Searching among crystals of two elements for a given Debye temperature

The aim is to identify, among 12 crystals of two elements, one with a Debye temperature of 194.1 K within 20.0 K, and to this end the candidates are calculated one at a time with r2SCAN in VASP.

For each of the candidates, the mean nearest-neighbour distance is known from previous calculations, as summarised in the table that follows.

| candidate | structure | mean nearest-neighbour distance (Å) |
|---|---|---|
| SnSb | rock salt | 3.0667 |
| Ta3Au | Pm-3n | 2.6839 |
| CdTe | zinc blende | 2.8397 |
| Cu2Se | antifluorite | 2.5021 |
| TaSi | Cmmm | 2.5846 |
| Mg2Ge | antifluorite | 2.7519 |
| VS | I4_1md | 2.3733 |
| FeO | I4/mmm | 2.0964 |
| SO3 | R-3c | 1.6714 |
| NiO | rock salt | 2.0945 |
| LaAs | rock salt | 3.0987 |
| KBr | CsCl type | 3.4424 |

Earlier results for crystals of two elements show that those with a larger mean nearest-neighbour distance mostly have a lower Debye temperature, and this trend guides the choice of candidates.

1. The search begins with SnSb, whose Debye temperature comes out as 227.0 K.
2. Since this is too high, a crystal with a larger mean nearest-neighbour distance is taken next: LaAs, with a mean nearest-neighbour distance of 3.0987 Å, which gives 289.5 K.
3. The outcome for LaAs goes against the rule of thumb, since it lies further from the target, and so the mean nearest-neighbour distance cannot be all that matters. The search carries on. With the value too high, the next choice is KBr, which has a larger mean nearest-neighbour distance of 3.4424 Å and gives 188.7 K.

The search therefore ends with this crystal, which matches the target of 194.1 K after three runs.